For CdTiO3 (Pna2_1), we look for the biaxial strain in the (010) plane that gives a band gap of 2.39 eV within 0.01 eV. Each run is a calculation with PBEsol in Quantum ESPRESSO. The setup permits calculations at -2.25, -1.5, -0.75 and 0 %, and no other values can be chosen.

At −0.75 %, the calculation yields 2.36 eV. Too low so far. To find out which way the value moves, we try 0 % and obtain 2.41 eV. The search ends without a setting that meets the tolerance. Between the neighbouring settings −0.75 % and 0 % the result passes the target of 2.39 eV, yet both results lie outside the tolerance. The best available is 0 %, which gives 2.41 eV, and a straight-line estimate puts the target at about −0.30 %.